This entry records a search among 16 crystals that contain palladium for one with a Debye temperature of 342.21 K, to within 8.00 K. Candidates are calculated one after another using PET-OMat-S in UPET.

As a guide, the mean atomic mass of each candidate is tabulated below.

```
candidate	structure	mean atomic mass (u)
Co2Ni2PdSi10	Imm2	41.5
VPdPt	Fmm2	117.5
MnFeNi9Pd	Amm2	62.1
MnCoCu5Pd	Pmm2	67.3
ZrFePdSi2	I-4m2	61.9
NiPd	P3m1	82.6
Fe2Co7Pd	P3m1	63.1
Fe8Co4Ni3Pd	Pmm2	60.3
FeCo3Ni3Pd	P4mm	64.4
Co2Ni2Pd3Pt	Amm2	93.7
NiPd3	Cu3Au type	94.5
Fe6CoNi2Pd2Pt	Cm	76.6
CoCuPdSn	Pmm2	86.9
In4AuPd	P4/mmm	127.1
Ni3Pd2PtSiGe2	Pm	84.1
Fe2Pd3Pt3	P4mm	127.0
```

Previous results for crystals that contain palladium point to an opposing tendency, namely that a higher mean atomic mass mostly accompanies a lower Debye temperature. This informs the choice.

1. Starting with FeCo3Ni3Pd, the result was 427.94 K.
2. Too high. Following the rule of thumb, NiPd3 was chosen next for its higher mean atomic mass of 94.5 u, and it gave 306.11 K.
3. Drawing a straight line through the previous two results pointed to a mean atomic mass of about 85.6 u. Among those left, CoCuPdSn (86.9 u) was closest. Its result was 261.11 K.
4. For CoCuPdSn, the result moved in the wrong direction. This shows that the mean atomic mass is not all that matters. The search continues with the remaining candidates. As the value is too low, the search moved to a lower mean atomic mass, choosing MnCoCu5Pd (67.3 u). The calculation gave 345.12 K.

This identifies the crystal in question, and no further candidates were examined.